### Screening crystals of three elements by effective electron mass

Among 14 crystals of three elements, I want one whose effective electron mass is 0.67 mₑ, within 0.04 mₑ. I run PBE+U in VASP 6.6.1, one candidate after another. I relaxed all crystal structures with PBE before these calculations.

Earlier calculations give the band gap of each candidate:

| candidate | structure | band gap (eV) |
|---|---|---|
| Co7AgO8 | R-3m | 1.75 |
| Ta3SbO10 | Pmm2 | 0.83 |
| MgCoO2 | Pmn2_1 | 1.59 |
| Hf3GeO8 | Pmmm | 1.41 |
| MnZn4S5 | P6_3mc | 1.56 |
| GeSn3O8 | Pmmm | 0.54 |
| ScAlO3 | R-3c | 3.94 |
| TiGe2O6 | C2 | 4.06 |
| GdGaO3 | R3c | 3.37 |
| Na3CuO2 | R-3c | 2.00 |
| Na3AgO2 | R-3c | 1.81 |
| YGaO3 | R3c | 3.41 |
| Mg3Zn2O5 | R-3m | 2.85 |
| ZnSiN2 | P2_1/c | 3.17 |

Previous results for crystals of three elements link band gap and effective electron mass. Those with a larger band gap mostly have a larger effective electron mass, and I choose on that basis. I start with Ta3SbO10. Its effective electron mass comes out at 0.59 mₑ. Below target. The next choice is Hf3GeO8, with a larger band gap of 1.41 eV, giving 0.33 mₑ. Hf3GeO8 went the wrong way, contrary to the rule of thumb. The band gap does not decide everything. The search goes on. Since the value falls short of the target, Na3CuO2 was taken next because of its larger band gap of 2.00 eV. The result is 0.64 mₑ. This crystal meets the target. Done after three runs.